On the share of S replaced by Se required for a given band gap of HfS2 (single layer)

The question considered here is which share of S replaced by Se gives HfS2 (single layer) a band gap of 1.27 eV, to within 0.01 eV. It is answered with GLLB-SC calculations carried out in GPAW 26.7.0. Relaxation of the crystal structures was carried out in advance with LDA. The set of settings at which calculations were possible is limited to 0, 12.5, 62.5, 75 and 100 %.

At 0 %, the initial run yields 2.26 eV. A value that is too high at an extreme setting leaves only one direction open. Accordingly, 62.5 % was examined next, and it gave 1.27 eV. The target is thus reached within the tolerance, and the search ends here.